The target is a band gap of 0.56 eV, within 0.10 eV. There are 12 crystals that contain gallium to choose from. Each is calculated in turn with WC in GPAW 26.7.0. These calculations start from structures relaxed with a different method, PBEsol.

All candidates have a known mean atomic mass. The table gives these values.

```
candidate	mean atomic mass (u)
ScAlGaIn3N6 (Cm)	47.5
Ga3AlAs4 (P3m1)	67.0
GaBSbAs (R3m)	69.3
Ga4As2PN (P-42m)	59.2
Ga2AsN (F-43m)	57.1
Ga2InP3 (Imm2)	57.9
GaPO4 (I-4)	27.4
Ga2Te5 (I4/m)	111.1
AlGaIn2N4 (Pm)	47.8
Al2GaIn3Sb6 (P-4m2)	99.9
GaInAsP (Pm)	72.6
AlGaO3 (R3m)	28.9
```

For crystals that contain gallium, earlier results link the mean atomic mass and the band gap. A higher mean atomic mass mostly means a smaller band gap. The choice of candidates follows this rule.

Ga2InP3 is the first candidate. It gives 1.22 eV.

The value exceeds the target. GaBSbAs, whose mean atomic mass is higher at 69.3 u, is calculated next. It gives 0.58 eV.

This matches the target of 0.56 eV. The search stops with this crystal.